**Selection from films that contain yttrium by ionisation energy**

Calculations with PBEsol in VASP were performed for one candidate at a time, to identify which of 13 films that contain yttrium has an ionisation energy of 3.268 eV within 0.100 eV.

The table below lists the band gap of each candidate as known from earlier calculations.

| candidate | crystal structure | film | band gap (eV) |
|---|---|---|---|
| YSc4N5(110) | I4/m | 5.1 Å | 1.087 |
| Ba2YNbO6(110) | Fm-3m | 6.0 Å | 2.362 |
| La2YCu3O6(110) | C2/m | 3.6 Å | 1.818 |
| YN(001) | rock salt | 7.3 Å | 0.223 |
| NaYS2(11-20) | R-3m | 9.8 Å | 1.814 |
| Y6Sc3Al3Se4O14(11-20) | – | 8 Å, Se at the surface | 2.518 |
| Y2TeO2(100) | I4/mmm | 7.8 Å | 0.884 |
| Y3AlO6(010) | Cm | 6.9 Å | 3.089 |
| YScAlN3(11-20) | P3m1 | 8.0 Å | 0.687 |
| YF3(10-10) | P-3m1 | 10.2 Å | 7.037 |
| YSc2In3N6(100) | – | 10 Å, Y at the surface | 0.266 |
| YTlS2(11-20) | R-3m | 7.9 Å | 1.797 |
| La2LuYO6(11-20) | P3m1 | 5.6 Å | 2.464 |

Earlier results for films that contain yttrium show that those with a larger band gap mostly have a higher ionisation energy. This trend guided the choice of candidates.

Starting with YTlS2(11-20), the ionisation energy comes out as 4.700 eV. Since the value exceeds the target, YN(001) was taken next because of its smaller band gap of 0.223 eV. The result is 3.219 eV. With this result within the tolerance, the search is complete. It required two runs.